We want to find the pressure at which GaIn2Se2S2 (P3m1) has a mean nearest-neighbour distance of 2.48 Å, give or take 0.01 Å. To do so, we run calculations with PBE+D3(BJ) in Quantum ESPRESSO 7.5. It helps to keep in mind that the calculations cover just 0, 2, 4 and 8 GPa, and nothing beyond these settings.

At 0 GPa, the starting point, the result is 2.50 Å. The value so far is too high. Since pressure usually brings the atoms closer together, the next setting to try is 2 GPa, on the side this points to. It gives 2.48 Å. With this, the target of 2.48 Å is met within the tolerance, and no further runs are needed.